The ionisation energy is calculated with PBE in GPAW for one candidate at a time, until one of 10 films with (11-20) faces gives 4.6 eV within 0.1 eV. The calculations were based on structures previously relaxed with PBEsol.

The table below lists the band gap of every candidate, as obtained in earlier calculations.

| candidate | crystal structure | film | band gap (eV) |
|---|---|---|---|
| CaPbS2(11-20) | R-3m | 8.1 Å | 1.90 |
| ScCuS2(11-20) | P3m1 | 7.4 Å | 1.41 |
| MgZn2Te3(11-20) | P3m1 | 4.4 Å | 2.72 |
| Ge2TeS(11-20) | R3m | 4.0 Å | 0.96 |
| SrAlGeH(11-20) | P3m1 | 4.2 Å | 0.47 |
| Ga2AsN(11-20) | R3m | 7.2 Å | 0.56 |
| Cd2HgTe2Se(11-20) | P3m1 | 4.5 Å | 1.91 |
| ZnS(11-20) | wurtzite | 5.7 Å | 2.89 |
| Zn2PI(11-20) | P3m1 | 8.1 Å | 1.95 |
| Al2O3(11-20) | R-3c | 7.2 Å | 3.19 |

The choice is guided by a trend seen in earlier results for films with (11-20) faces: the band gap and the ionisation energy mostly rise together.

1. For CaPbS2(11-20), the first candidate, the ionisation energy comes out as 4.4 eV.
2. The result is too low. Zn2PI(11-20), whose band gap is larger at 1.95 eV, follows and gives 5.4 eV.
3. Too high. A smaller band gap is chosen next, that of Cd2HgTe2Se(11-20) (1.91 eV), which yields 5.2 eV.

The search is recorded as unsuccessful after three runs. The band gap of the wanted crystal should lie between 1.90 eV and 1.91 eV, as inferred from the results and the rule that guided the search. Among the untried candidates, none has a band gap in that range. Of the computed crystals, CaPbS2(11-20) came closest, at 4.4 eV.